The mean nearest-neighbour distance of Zn6Te5Se (P3m1) as a function of strain along [1-100] under uniaxial stress

The aim here is to find the strain along [1-100] under uniaxial stress that gives Zn6Te5Se (P3m1) a mean nearest-neighbour distance of 2.5920 Å, within 0.0008 Å. I ran the calculations with Stillinger-Weber in LAMMPS 22 Jul 2025. The available settings are -2, -1, 0, +1 and +2 %. No runs are possible between or beyond these values.

I started at 0 %, which gave 2.5899 Å. At this point the result was too low. It is known that stretching a crystal usually moves its atoms apart, and that told me which side to search on. The next setting was +1 %, with a result of 2.5918 Å. Since this lies within the tolerance, no further runs were needed. The search took two runs in total.